A screen of films with (11-20) faces for a chosen ionisation energy

The aim is to find, among 13 films with (11-20) faces, a crystal with an ionisation energy of 5.37 eV, accepted within 0.06 eV. Each candidate is calculated separately with PBE, using Quantum ESPRESSO.

Before the search begins, the band gap of each candidate is taken from earlier calculations and listed in the table that follows.

```
candidate           crystal structure             film  band gap (eV)
LiNbS3(11-20)                     R3c           12.6 Å           0.93
Zn5Te3Se2(11-20)                  R3m            4.3 Å           2.33
MgZn4Se4S(11-20)                  R3m            8.1 Å           2.08
Al2Ga3Sb5(11-20)                  R3m            8.8 Å           0.71
ZnHgSe2(11-20)                   P3m1            8.5 Å           1.17
Ge2Sn(11-20)                     P3m1  8.6 Å, H-capped           0.63
Zn2BeHg2Te5(11-20)                R3m            4.4 Å           1.77
GaAlAs2(11-20)                    R3m            4.1 Å           1.74
NaSbSeS(11-20)                    R3m            8.1 Å           1.49
MgZnCdTe3(11-20)                 P3m1            4.5 Å           2.32
Li2NbSbO6(11-20)                  R-3           10.4 Å           2.17
Ga5Sb3As2(11-20)                  R3m            8.5 Å           0.73
SrIn2SbP(11-20)                P6_3mc            4.4 Å           0.52
```

For films with (11-20) faces, earlier results indicate that the ionisation energy is mostly higher where the band gap is larger. The search uses this to decide which candidate to try.

For the first candidate, NaSbSeS(11-20), the calculation gives 4.51 eV. The last result falls short of the target, so MgZn4Se4S(11-20) is calculated next, with a larger band gap of 2.08 eV. It gives 5.87 eV. The last two results, joined by a straight line, meet the target at a band gap of about 1.86 eV. Of the remaining crystals, Zn2BeHg2Te5(11-20) (1.77 eV) is closest. It gives 5.35 eV. With this result inside the tolerance, the crystal is identified, and the workflow stops after three runs.